Goal: a density of 16.304 g/cm³ for CuAu3 (Cu3Au type), within 0.006 g/cm³, by adjusting the biaxial strain in the (001) plane. All runs use PBE in VASP 6.6.1. Runs are possible at 0, +0.5, +1 and +1.5 %, and at no settings outside this list.

The run at 0 % comes first and gives 16.420 g/cm³. The value so far is too high. Since stretching a crystal usually lowers its density, I moved to +0.5 %, which gave 16.375 g/cm³.

From the last two runs, a linear estimate gives roughly +1.29 %. I use +1.5 %, as close as the settings allow, and get 16.302 g/cm³. With that, the target is met and no further runs are needed.